The search covers 15 films with (100) faces and looks for a minimum direct gap of 2.7 eV within 0.2 eV. Each candidate is calculated in turn with PBE in the unnamed code. The following mean nearest-neighbour distances come from earlier calculations on the candidates.

| candidate | crystal structure | film | mean nearest-neighbour distance (Å) |
|---|---|---|---|
| In5AsN4(100) | Imm2 | 7.3 Å | 2.19 |
| AlGaO3(100) | C2/m | 17.9 Å | 1.82 |
| La4S3N2(100) | Pnnm | 13.6 Å | 2.50 |
| ZrO2(100) | P4_2/nmc | 3.6 Å | 1.99 |
| SrCaTi2O6(100) | I-42m | 5.5 Å | 1.96 |
| La4Se3N2(100) | Pnnm | 14.4 Å | 2.55 |
| KAlF4(100) | I-4m2 | 14.6 Å | 1.88 |
| SiO2(100) | rutile | 6.4 Å | 1.74 |
| Sr2TiSnO6(100) | I4/m | 11.3 Å | 2.06 |
| ScPO4(100) | I-4 | 5.7 Å | 1.62 |
| LaClO(100) | P4/nmm | 10.3 Å | 2.58 |
| CdSO4(100) | Pmn2_1 | 13.1 Å | 1.62 |
| In5AsP4(100) | Imm2 | 4.2 Å | 2.53 |
| BeCdSn2P4(100) | I-4 | 11.3 Å | 2.33 |
| Ga6Sb2AsP3(100) | C2 | 6.1 Å | 2.43 |

Within films with (100) faces, candidates with a larger mean nearest-neighbour distance have mostly shown a smaller minimum direct gap in earlier results, which directs the selection. Run 1: ZrO2(100), giving 3.7 eV. To lower the result, In5AsN4(100) is tried, with a larger mean nearest-neighbour distance of 2.19 Å. It gives 0.6 eV. From a straight line through the last two runs, the target lies near a mean nearest-neighbour distance of 2.05 Å. Sr2TiSnO6(100) (2.06 Å) is nearest among the rest and gives 2.7 eV. The search stops here, since this crystal matches 2.7 eV.